The question is at which biaxial strain in the (001) plane the mean nearest-neighbour distance of PbZrO3 (Amm2) reaches 2.1280 Å, within 0.0010 Å. I answered it with PBEsol calculations in SIESTA 5.4.2. My runs are limited to -1.6, -0.8, 0, +0.8 and +1.6 %, with nothing in between.

First I tried +0.8 %. That gives 2.1226 Å. The current value is too low. I went to +1.6 % because stretching a crystal usually moves its atoms apart, and that run returned 2.1274 Å. Since this is within the tolerance, I ended the search here.